We seek the biaxial strain in the (100) plane at which the volume per atom of NbP (I4_1md) comes to 15.367 Å³, within 0.020 Å³. Each run is a calculation with LDA in SIESTA 5.4.2. Runs are possible at -2.4, -1.6, -0.8 and 0 % and at no other setting.

At -1.6 %, the calculation yields 15.100 Å³.

The current value is too low. Since stretching a crystal usually gives it more volume, the setting should move accordingly. The next run uses 0 %. Its value is 15.374 Å³.

This value is close enough to the target of 15.367 Å³. No further run is needed.